Finding the biaxial strain in the (010) plane that gives CoNi3Si2Ge2 (Pm) a target mean nearest-neighbour distance

We look for the biaxial strain in the (010) plane at which CoNi3Si2Ge2 (Pm) has a mean nearest-neighbour distance of 2.3189 Å, within 0.0004 Å, and run PET-OMat-S calculations in UPET 0.3.1 to find it. A run is possible at -0.8, 0, +0.8 and +1.6 %, and at no setting in between or beyond.

At 0 %, the first calculation yields 2.3158 Å. The value so far is too low. Since stretching a crystal usually moves its atoms apart, the search moves to +0.8 %, which gives 2.3191 Å.

With this result inside the tolerance, the search is complete. Interpolated between the runs, exactly 2.3189 Å corresponds to about +0.752 %.